Tuning the volume per atom of BaSnSO2 (P4/mmm) by pressure

This run series determines the pressure at which the volume per atom of BaSnSO2 (P4/mmm) reaches 16.749 Å³, within 0.100 Å³. Each run is a PET-MAD-S 1.6 calculation in UPET 0.3.1. Only the settings 0, 2.5, 5 and 10 GPa are available for runs.

A first calculation is made at 0 GPa. It returns 17.831 Å³. The current value is too high. It is known that pressure lowers the volume per atom. The search therefore moves to 5 GPa, which gives 17.067 Å³.

The last step went in the right direction but not far enough. The next run goes further, to 10 GPa. It gives 16.469 Å³. For 5 GPa and 10 GPa, the two results lie on opposite sides of 16.749 Å³. These settings are neighbours, so no setting in between can be tried. Neither result is within the tolerance. The closer one is 16.469 Å³, from 10 GPa. Linear interpolation gives an estimate of about 7.7 GPa.

All runs from this workflow are collected in the following table. They appear in the order of execution.

```
pressure (GPa)	volume per atom (Å³)
0	17.831
5	17.067
10	16.469
```